Biaxial strain in the (110) plane needed for a target volume per atom in Au (fcc)

Target: a volume per atom of 17.17 Å³ for Au (fcc), within 0.03 Å³. Setting varied: biaxial strain in the (110) plane. Method: PBEsol in VASP. The data set covers -1.5, 0, +1.5 and +3 % and no other settings.

At 0 %, the first run gives 16.99 Å³. The value so far is too low. Since stretching a crystal usually gives it more volume, the next run uses +1.5 %. It gives 17.19 Å³. This is close enough to 17.17 Å³. The search is complete.